Adjusting share of In replaced by Ga to reach a target band gap in AlIn5N6 (P31m)

Target for this series: a band gap of 3.386 eV for AlIn5N6 (P31m), within 0.100 eV, by adjusting the share of In replaced by Ga. Calculations are done with PBE0@PBE in GPAW 26.7.0. Structural relaxation was carried out separately, with PBE, before the present calculations. The accessible settings are limited to 0, 40, 60, 80 and 100 %, and the answer is therefore confined to these values.

The series began at 60 %, with a result of 2.700 eV. As the value is too low and the direction is not yet known, a second point was calculated at 40 %. The result was 2.413 eV. That step increased the distance to the target. The search was therefore continued on the other side, at 80 %, giving 3.340 eV. The target is reached at 80 %, with 3.340 eV, after three runs.

All runs mentioned so far are summarised below, in the order they were made.

<table>
<tr><th>share replaced (%)</th><th>band gap (eV)</th></tr>
<tr><td>60</td><td>2.700</td></tr>
<tr><td>40</td><td>2.413</td></tr>
<tr><td>80</td><td>3.340</td></tr>
</table>